At which biaxial strain in the (0001) plane does the strain normal to the plane of GaIn3AsP3 (R3m) reach 1.4 %, to within 0.1 %? Calculations with MACE-MPA-0+D3(BJ) in MACE are used to find out. Calculations can be run only at the following settings: -2, -1, +1 and +2 %.

At +1 %, the starting point, the result is -0.7 %.

The current value is too low. It is known that a crystal that is stretched in a plane usually gets thinner across it, so the appropriate next step is -2 %, for which the value is 1.4 %.

Since this is close enough to 1.4 %, the search ends at this point.